Mean nearest-neighbour distance of Si4GeSn (Cm) as a function of strain along [100] under uniaxial stress

At which strain along [100] under uniaxial stress does the mean nearest-neighbour distance of Si4GeSn (Cm) come to 2.4002 Å, within 0.0007 Å? Calculations with PBEsol in GPAW are used to answer this. The available settings are limited to 0, +0.8, +1.6 and +2.4 %.

At +1.6 %, the first calculation gives 2.4054 Å. The last result is too high. Given that stretching a crystal usually moves its atoms apart, the search moves to +0.8 %. This setting yields 2.4004 Å. This meets the target within the tolerance. The search ends after two runs.